# Share of As replaced by Sb needed for a target Young's modulus in GaAs (zinc blende)

Goal: find the share of As replaced by Sb at which GaAs (zinc blende) has a Young's modulus of 95.52 GPa, within 1.00 GPa. We use PBEsol calculations in the unnamed code. The data set covers 0, 25, 50, 75 and 100 % and no other settings.

The first run, at 75 %, gives 81.69 GPa.

This is below the target, and the direction is not yet known. The next run is at 50 % and gives 88.47 GPa.

A straight line through the last two runs reaches the target at about 24 %. The nearest available setting is 25 %. It gives 95.81 GPa.

That is within the tolerance. In total the search took three runs.